The target is a band gap of 1.5 eV, with a tolerance of 0.1 eV, and the candidates are 14 crystals that contain silicon. Their band gap is calculated one by one with PW91 in SIESTA 5.4.2. The crystal structures were not relaxed with the method used for the properties but, in a preceding step, with LDA. Each candidate's mean atomic mass is known from the outset and is listed below.

```
candidate	structure	mean atomic mass (u)
Si4GePbN8	R3m	36.0
Zr2Ni2SiGe3	Pm	68.2
Ti5TaSi2C4	P-3m1	43.7
Si3Ge9N16	P1	34.4
Ni3PdSiGe3	Pm	66.1
SnSiO4	Cmmm	35.1
ZrSi3O8	Cmmm	25.3
Si2Ge3C	Imm2	47.7
Si9Ge3N16	P1	24.8
ZrSi4GeN8	R3m	27.7
NiPtSiGe	P2_1	88.6
TiTaSi4	Pmma	56.9
HfSi4GeN8	R3m	34.0
In2Si2O7	C2/m	36.2
```

For crystals that contain silicon, it is known from earlier results that the mean atomic mass and the band gap mostly move in opposite directions: those with a higher mean atomic mass tend to have a smaller band gap. This served as a guide in choosing.

For TiTaSi4, the first candidate, the band gap is 0.0 eV.

This is too low, so a crystal with a lower mean atomic mass is tried next: Si4GePbN8, whose mean atomic mass is 36.0 u. It gives 1.0 eV.

A straight line through the last two results puts the target at a mean atomic mass of about 25.6 u. Of the remaining candidates, ZrSi3O8 comes nearest, with 25.3 u, and it gives 2.8 eV.

A linear estimate from the two most recent results places the target near a mean atomic mass of 33.0 u. Among the crystals left, HfSi4GeN8, with 34.0 u, is closest and yields 1.5 eV.

With this result the search is complete: this crystal is the one that was looked for, and it took four runs to find it.